Here's the question. At what thickness of a film with (100) faces does the work function of NaSn2 (Fmmm) reach 3.406 eV, within 0.010 eV? We answer it with PBEsol calculations in GPAW. The choices are 4.7, 7, 9.3 and 11.6 Å. Those are the only settings we can run.

Start with 11.6 Å. It comes out at 3.376 eV.

Too low at the extreme setting. So we can drop that end and look only the other way. 7 Å is next. The result is 3.473 eV.

Between 7 Å and 11.6 Å the value crosses the target. So 9.3 Å is next. It comes out at 3.408 eV.

Close enough to 3.406 eV. We can stop.